### Finding the strain along [11-20] under uniaxial stress at which ZrB2 (P6/mmm) reaches a target product of resistivity and mean free path

This search varies the strain along [11-20] under uniaxial stress for ZrB2 (P6/mmm) until its product of resistivity and mean free path comes within 0.030 ×10⁻¹⁶ Ω m² of 23.607 ×10⁻¹⁶ Ω m². Each run uses PBEsol in the unnamed code. Runs are possible only at -0.8, 0, +0.8 and +1.6 %.

The first run, at 0 %, gives 23.252 ×10⁻¹⁶ Ω m². That is too low. One run does not show which way to go, so a second run follows at +0.8 %. It gives 23.529 ×10⁻¹⁶ Ω m². The step moves toward the target but stops short, so we go further, to +1.6 %, and obtain 23.665 ×10⁻¹⁶ Ω m². The target, 23.607 ×10⁻¹⁶ Ω m², falls between two neighbouring settings, +0.8 % and +1.6 %. Neither result lies within the tolerance, so no setting fits. +1.6 % comes nearest with 23.665 ×10⁻¹⁶ Ω m². By linear interpolation, the target corresponds to about +1.26 %.